### The biaxial strain in the (0001) plane at which Ba2TaBiO6 (R-3) attains a chosen volume per atom

We ask at which biaxial strain in the (0001) plane the volume per atom of Ba2TaBiO6 (R-3) reaches 15.42 Å³, within 0.02 Å³, and answer this with PET-OMAD-S calculations in UPET. Runs are available at -1, 0, +1 and +2 % and at no other settings.

Beginning at 0 %, we find 15.57 Å³. The value so far is too high. Since stretching a crystal usually gives it more volume, the next run moved to -1 %, which gave 15.43 Å³. That result lies within the tolerance, and no further runs were needed. The search took two runs in total.